Here I look among 8 crystals that contain selenium for one with a Fermi velocity of 2.96 ×10⁵ m/s within 0.10 ×10⁵ m/s, calculating each candidate in turn with r2SCAN+D3(BJ)-ATM in the unnamed plane-wave code.

I start from the mean nearest-neighbour distances found in earlier calculations, listed here for each candidate.

| candidate | mean nearest-neighbour distance (Å) |
|---|---|
| RuSe2 (CdI2 type) | 2.480 |
| Ta2SeS (P-6m2) | 2.524 |
| HgSe (rock salt) | 2.856 |
| V2SeS (P-6m2) | 2.404 |
| Ti2SeS (P-6m2) | 2.501 |
| PtTeSe (P3m1) | 2.606 |
| Nb2SeS (P-6m2) | 2.539 |
| InSe (rock salt) | 2.917 |

I choose using a trend from earlier results for crystals that contain selenium: where the mean nearest-neighbour distance is larger, the Fermi velocity is mostly higher as well.

I start with InSe, whose Fermi velocity comes out as 8.68 ×10⁵ m/s. Too high. I move to a smaller mean nearest-neighbour distance and choose V2SeS (2.404 Å), which gives 3.01 ×10⁵ m/s. This is the crystal I was looking for, found after two runs.